Calculations with PBE in GPAW were used to find at which biaxial strain in the (0001) plane the band gap of Al2SbAs (R3m) came to 0.330 eV, within 0.007 eV. Calculations could be carried out only at -1.5, -0.75, 0, +0.75 and +1.5 %.

A first calculation at 0 % yielded 0.408 eV. The value lay above the target. Since a single run gave no direction, a second was made at -1.5 %, giving 0.472 eV.

The straight line through the two most recent results crossed the target near +1.83 %. At +1.5 %, the nearest available setting, the result was 0.330 eV. This lay within the tolerance, and no further settings were tried.

The runs were entered in the following table in the order in which they were performed.

| strain (%) | band gap (eV) |
|---|---|
| 0 | 0.408 |
| -1.5 | 0.472 |
| 1.5 | 0.330 |